Which biaxial strain in the (10-10) plane gives SiC (P6_3mc) a volume per atom of 10.303 Å³, within 0.010 Å³? We address this with PBEsol calculations in GPAW. Calculations are available only at -1.5, -1, -0.5 and 0 %.

We begin with -1.5 %, which gives 10.136 Å³.

The result to date is too low. The next step follows from the fact that stretching a crystal usually gives it more volume. Setting -1 % gives 10.220 Å³.

The last two runs define a straight line. This line meets the target at about -0.51 %. We use -0.5 %, the nearest available setting, and obtain 10.304 Å³.

The result 10.304 Å³ at -0.5 % lies within the tolerance. The search ends after three runs.